This memo reports a search among 11 crystals of three elements for one with a minimum direct gap of 1.4 eV, to within 0.1 eV. Candidates are calculated one after another with r2SCAN using the unnamed code.

Known values of the mean nearest-neighbour distance, from earlier calculations, are as follows.

```
candidate,structure,mean nearest-neighbour distance (Å)
CsGeI3,cubic perovskite,3.211
TaAlO4,I4_1/amd,1.773
RbNaSe,half-Heusler,3.270
YIn2N3,P-3m1,2.364
Li4HN,I4_1/a,1.940
Al4Sb3As,P-43m,2.570
MgCdS2,P3m1,2.477
Sn3PbO8,Cmmm,2.071
ScAlO3,R-3c,1.911
MgZnO2,Pmn2_1,1.944
ZrSi3O8,P2/m,1.813
```

Among crystals of three elements, a larger mean nearest-neighbour distance has mostly gone with a smaller minimum direct gap in earlier results, and the search uses this as a guide. Starting with ScAlO3 gives a minimum direct gap of 4.5 eV. The value is above target. A larger mean nearest-neighbour distance should help, so CsGeI3 (mean nearest-neighbour distance 3.211 Å) was run next and gives 0.6 eV. Too low. Moving to a smaller mean nearest-neighbour distance, the next candidate is Al4Sb3As (2.570 Å), which gives 1.3 eV. That matches the target of 1.4 eV, and the search ends after three runs.